This experiment determines, with PBEsol in Quantum ESPRESSO 7.5, the strain along [001] under uniaxial stress at which Zr4HfN5 (I4/m) has a density within 0.006 g/cm³ of 8.753 g/cm³. The protocol allows calculations at -1.5, -1, -0.5 and 0 % and at no intermediate or further settings.

Run 1, at 0 %, gives 8.703 g/cm³. At this stage the result is too low, and stretching a crystal usually lowers its density. Setting -1 % is therefore run next. It gives 8.766 g/cm³. The target is bracketed by the runs at -1 % and 0 %. A run at -0.5 %, inside that range, gives 8.735 g/cm³. Settings -1 % and -0.5 % are neighbours, and the target of 8.753 g/cm³ lies between their results. Neither result is acceptable. The closest is that for -1 %, namely 8.766 g/cm³, and linear interpolation between the two suggests the target would be met at about -0.79 %.